At what biaxial strain in the (010) plane does the band gap of YScAlN3 (Imm2) reach 0.400 eV, within 0.007 eV? Calculations with PBEsol in ABINIT answer this. The available settings are -3, -2, -1 and 0 %. No others can be computed.

Start at 0 %. This gives 0.472 eV. The value from the first run is too high. That run used an extreme setting, so every remaining setting lies on one side. We try −1 % next and get 0.471 eV. The value moved toward the target but did not reach it. A run further on, at −3 %, gives 0.335 eV. A linear estimate from the last two points gives about −2.0 %. We run the closest available setting, −2 %, and get 0.405 eV. That is within the tolerance, so no further run is needed. Total: four runs.